The question addressed here is what thickness of a film with (11-20) faces gives ScInSe2 (R3m) an ionisation energy of 5.06 eV, to within 0.01 eV. Each step is a calculation with HSE06, carried out in the unnamed code. The available settings are limited to 3.8, 5.7, 7.6 and 9.6 Å.

A first calculation at 3.8 Å returns 5.90 eV. The first run used a setting at one end of the available range, and its value was too high. Only settings on one side therefore remain, and the next is 5.7 Å, which gives 5.09 eV. The direction was correct but the step too short. A run at 7.6 Å returns 5.06 eV. This is within the tolerance of the target, so the search ends here.